**Target formation energy for LuYIr6B4 (P6/mmm): search over share of B replaced by C**

The aim is to find the share of B replaced by C at which the formation energy of LuYIr6B4 (P6/mmm) reaches -0.4618 eV/atom, within 0.0400 eV/atom. This is determined by calculations with PBE in GPAW. Calculations are available only at the following settings: 0, 25, 50, 75 and 100 %.

The first run, at 50 %, gives -0.2732 eV/atom. This is above the target, and a single run does not show which way to go, so a second run is made at 25 %. It gives -0.4663 eV/atom. This meets the target within the tolerance. In total, two runs were needed. Between the runs, the interpolated setting for exactly -0.4618 eV/atom is about 25.6 %.